We searched for the biaxial strain in the (0001) plane at which the volume per atom of Zr2Hf3C2N3 (R3m) equals 12.050 Å³ to within 0.030 Å³. All runs used PW91 as implemented in SIESTA. Runs can be performed at -1.6, -0.8, 0, +0.8 and +1.6 %, and at no other setting.

We started at 0 % and obtained 12.317 Å³.

So far the result is too high. It is known that stretching a crystal usually gives it more volume. The search therefore moves to -1.6 %. There the value is 12.050 Å³.

This lies within the tolerance of the target value. No further runs are needed.